Identifying crystals that contain titanium with a target density

The aim is to identify, from 14 crystals that contain titanium, a crystal whose density equals 4.321 g/cm³ with a tolerance of 0.200 g/cm³. Candidates are calculated one after another with PBEsol in VASP. Each candidate is listed below together with its mean atomic mass, which is known beforehand.

| candidate | mean atomic mass (u) |
|---|---|
| ZrTi3S4O4 (Cm) | 35.6 |
| Hf2TiCN2 (P3m1) | 74.1 |
| LaYTi2S6 (Fm-3m) | 51.6 |
| TiTaN2 (P3m1) | 64.2 |
| TiBN2Cl (I-4m2) | 24.4 |
| TiCu2Ag (F-43m) | 70.7 |
| TiNbAl3NiRu4 (Amm2) | 68.5 |
| TiVSi2 (R-3m) | 38.7 |
| SrTi2PbO6 (P4/mmm) | 48.7 |
| Ti2V2SiGe3 (Fmm2) | 55.4 |
| TiNiRu2Si4 (Pm) | 52.6 |
| Ti2Cr2CN3 (Cmm2) | 31.7 |
| Sr2TiCrO6 (Fm-3m) | 37.1 |
| Ti3N2 (R-3m) | 34.3 |

Among crystals that contain titanium, previous calculations show that a higher mean atomic mass generally accompanies a higher density. The selection is informed by this correlation.

The search starts with ZrTi3S4O4, yielding 3.101 g/cm³.

The result is below the target, so SrTi2PbO6, with a higher mean atomic mass of 48.7 u, is calculated next and gives 6.763 g/cm³.

A linear estimate based on the two latest results gives a mean atomic mass of about 40.0 u. The closest remaining crystal, TiVSi2 (38.7 u), yields 4.290 g/cm³.

Agreement with 4.321 g/cm³ is achieved within the tolerance, identifying this crystal as the one sought.